### Finding the strain along [11-20] under uniaxial stress at which MnO (R-3m) reaches a chosen transverse strain

The aim here is to find the strain along [11-20] under uniaxial stress at which the transverse strain of MnO (R-3m) reaches -0.74 %, within 0.08 %. This is done with calculations using PBEsol in VASP 6.6.1. It should be kept in mind that runs are possible only at -2, -1, +1 and +2 %.

The value at +1 %, the first setting tried, is -0.37 %. At this stage the value is too high. Since a crystal that is stretched in one direction usually shrinks across it, the search moved to +2 %, and the calculation there gave -0.73 %. Since this lies within the tolerance, no further runs are needed.